Our task is to find, among 11 crystals of two elements, a crystal with a minimum direct gap of 6.26 eV, within 0.10 eV. Each candidate is calculated in turn with SCAN+rVV10, using VASP.

As a guide, the following table gives the known mean atomic mass of each candidate.

| candidate | mean atomic mass (u) |
|---|---|
| SiS2 (I-42d) | 30.74 |
| Bi2Te3 (R-3m) | 160.15 |
| Te2C (rutile) | 89.07 |
| WS2 (R3m) | 82.65 |
| SeO2 (Aea2) | 36.99 |
| In2S3 (I4_1md) | 65.16 |
| SiO2 (C222_1) | 20.03 |
| GeSe2 (I-42d) | 76.86 |
| BeSe (P-3m1) | 43.99 |
| HfSe2 (R-3m) | 112.14 |
| GaSe (R3m) | 74.35 |

Since earlier results for crystals of two elements mostly pair a higher mean atomic mass with a smaller minimum direct gap, we can use the mean atomic mass to steer the search among these candidates.

The first candidate is Bi2Te3, and the calculation gives a minimum direct gap of 0.27 eV. Since the value is too low, the search turns to a lower mean atomic mass, choosing SiO2 (20.03 u). It gives 6.23 eV. With this result inside the tolerance, we have found the crystal we were looking for.